## Choosing from crystals of four elements on the basis of Young's modulus

Which of 13 crystals of four elements has a Young's modulus of 104.7 GPa, within 8.0 GPa? The Young's modulus is calculated for one candidate at a time with MACE-MPA-0 in MACE 0.3.16.

The volume per atom of each candidate is known from earlier calculations and is listed below.

```
candidate    structure  volume per atom (Å³)
MnFe2Ni6Pt3       Pmm2                 12.62
MnSnPN            P3m1                 16.78
Co3Ni3CuPt       P-4m2                 11.75
Sc2AlInSe6          R3                 24.02
Mn3Ga2Co6Ge      P-3m1                 11.82
CoPtSiGe        P2_1/m                 14.22
TaNbMnCr3          R3m                 13.72
GaHgS2Cl          P2/m                 24.94
Ca2LiReO6        Fm-3m                 11.65
FeCo2SnC        P4/mmm                 11.23
TiMoSiC         P6_3mc                 12.77
ErTlTeSe           R3m                 31.98
LaNbPb2O6         C2/m                 15.91
```

In earlier results for crystals of four elements, those with a larger volume per atom have mostly shown a lower Young's modulus. The search makes use of this.

Starting with ErTlTeSe, one obtains 49.9 GPa.

The value lies below the target, so Sc2AlInSe6, whose volume per atom of 24.02 Å³ is smaller, is calculated next, giving 61.1 GPa.

The result falls short of the target. The next candidate is therefore MnSnPN, whose volume per atom is smaller at 16.78 Å³, and it yields 48.1 GPa.

MnSnPN does not follow the expected tendency: its result moves away from the target, so factors other than the volume per atom play a part. With the result below the target, MnFe2Ni6Pt3 follows, having a volume per atom of 12.62 Å³, which is smaller. Its result is 251.4 GPa.

Linear estimation from the last two results points to a volume per atom near 15.62 Å³. LaNbPb2O6, whose volume per atom is 15.91 Å³, is the closest left, and it gives 101.0 GPa.

This crystal meets the target within the tolerance and is the one sought, found after five runs.